We want to find the biaxial strain in the (001) plane at which SrSe (rock salt) has an electronic permittivity of 5.32, to within 0.01. The calculations are done with PBEsol in VASP 6.6.1. Each run must use one of the settings 0, +1, +2 and +3 %. Other settings are not available.

Run 1 is made at 0 %. Result: 5.41. The first run used a setting at one end of the available range, and its result came out too high. Only settings on one side are left to try, so the next run uses +2 %. It gives 5.33. This lies within the tolerance around the target of 5.32, so the search ends after two runs.